Screening crystals with the rock-salt structure that contain nitrogen for a chosen band gap

Which of 10 crystals with the rock-salt structure that contain nitrogen has a band gap of 0.374 eV, within 0.060 eV? To answer this, we calculate the band gap of one candidate after another with MS2 in GPAW. Earlier work has established the mean nearest-neighbour distance of all candidates. The values are as follows.

```
candidate  mean nearest-neighbour distance (Å)
HfN                                     2.2544
ZrN                                     2.2832
LuN                                     2.3548
ScN                                     2.2477
AlN                                     2.0221
YN                                      2.4398
GaN                                     2.1193
VN                                      2.0560
BN                                      1.7397
NbN                                     2.1952
```

Since earlier results for crystals with the rock-salt structure that contain nitrogen show that a larger mean nearest-neighbour distance mostly accompanies a smaller band gap, we let the mean nearest-neighbour distance guide the choice.

1. We begin with BN, for which the calculation gives 1.503 eV.
2. The result exceeds the target. We therefore turn to AlN, whose mean nearest-neighbour distance is larger at 2.0221 Å, and obtain 5.115 eV.
3. The rule of thumb fails for AlN, whose result lies further from the target. Other factors besides the mean nearest-neighbour distance must play a part. We continue the search. As the result is too high, we proceed to YN, whose mean nearest-neighbour distance of 2.4398 Å is larger. The calculation gives 0.406 eV.

This crystal is therefore the one sought, and the search ends here.